**Target lattice parameter a for ZnS (zinc blende) and the share of Zn replaced by Co that yields it**

Target: a lattice parameter a of 5.3683 Å for ZnS (zinc blende), within 0.0010 Å. The share of Zn replaced by Co is varied. Runs use r2SCAN+rVV10 in the unnamed code. Runs are available only at 0, 6.25, 12.5 and 25 %.

At 6.25 %, the first run gives 5.3620 Å. This is below the target. To find the direction, a second run is made at 25 %. It gives 5.3449 Å. That step went the wrong way. The next run is at 0 % instead. It gives 5.3685 Å. This is within the tolerance. The search ends.